A change in volume per atom of -7.922 %, within 0.300 %, is targeted for MgZnNi (Imma) by varying the pressure. All runs were made in CP2K with LDA. Runs can only be performed at the following settings: 3, 6, 9 and 12 GPa.

Starting at 3 GPa, the result is -2.387 %.

A result that is too high at the edge of the range leaves only one direction open. Accordingly, 6 GPa was chosen next, giving -4.479 %.

A straight line through the last two runs reaches the target at about 10.9 GPa. The nearest available setting is 12 GPa, which gives -8.057 %.

The run at 12 GPa gives -8.057 %, which is within the tolerance. The search is therefore complete after three runs.